## Mg4Ta2O9 (P-3c1): finding the biaxial strain in the (11-20) plane that gives the wanted strain normal to the plane

At what biaxial strain in the (11-20) plane does the strain normal to the plane of Mg4Ta2O9 (P-3c1) reach −0.78 %, within 0.20 %? We answer this with SevenNet-l3i5 calculations in SevenNet. Only a fixed set of settings can be run: -2, -1, +1 and +2 %.

First run: at −2 %, we get 1.52 %. With the value too high, we look to what we know: a crystal that is stretched in a plane usually gets thinner across it. This points to +1 %, which gives −0.75 %. The search ends here, after two runs, since this result meets the target within the tolerance.